# Strain along [001] under uniaxial stress as a handle on the density of states near the Fermi level of Mn3NiN (Pm-3m)

At which strain along [001] under uniaxial stress does the density of states near the Fermi level of Mn3NiN (Pm-3m) come to 0.975 states/eV per atom, within 0.004 states/eV per atom? Calculations with PBE in VASP 6.6.1 answer this. The crystal structures were relaxed beforehand with PBEsol, a different method from the one used for these values. For this exercise, the available settings are limited to -1.5, -0.75, 0, +0.75 and +1.5 %.

At 0 %, the first run gives 0.993 states/eV per atom. With the result above the target and only one run done, the direction is unclear. A run at +1.5 % gives 0.942 states/eV per atom.

From a linear estimate based on the last two runs, the target lies near +0.53 %. The closest setting we can use is +0.75 %, giving 0.973 states/eV per atom. Since this is within the tolerance, no further runs are needed. In total the search took three runs.